# Locating a target electron affinity among films with (11-20) faces that contain tellurium

The search concerns 10 films with (11-20) faces that contain tellurium, of which one with an electron affinity of 4.3 eV (within 0.1 eV) is wanted. Each electron affinity is calculated separately with SCAN in VASP. Prior to these calculations, the structures had been relaxed with PBEsol. Earlier calculations give the following values of the band gap for the candidates.

| candidate | crystal structure | film | band gap (eV) |
|---|---|---|---|
| GeSn2Te2Se(11-20) | P3m1 | 8.5 Å | 0.65 |
| Zn2Cd2TeS3(11-20) | – | 8 Å, Te at the surface | 2.60 |
| Sn2TeS(11-20) | R-3m | 4.3 Å | 1.34 |
| GeTe(11-20) | R3m | 10.4 Å | 0.52 |
| CdTe(11-20) | wurtzite | 9.2 Å | 1.96 |
| NaSbTeSe(11-20) | R3m | 10.6 Å | 0.95 |
| MgZn2Te3(11-20) | P3m1 | 8.7 Å | 2.42 |
| SnPbTeS(11-20) | R3m | 8.6 Å | 1.00 |
| Zn2TeSe(11-20) | P3m1 | 10.3 Å | 2.06 |
| SnPbTeSe(11-20) | R3m | 4.4 Å | 1.22 |

Among films with (11-20) faces that contain tellurium, a smaller electron affinity is mostly seen where the band gap is larger, according to earlier results. This guides the selection.

1. For GeSn2Te2Se(11-20), taken first, the electron affinity is found to be 4.0 eV.
2. The value lies below the target. The next candidate, GeTe(11-20), has a smaller band gap (0.52 eV) and yields 4.3 eV.

The crystal sought is thus found after two runs.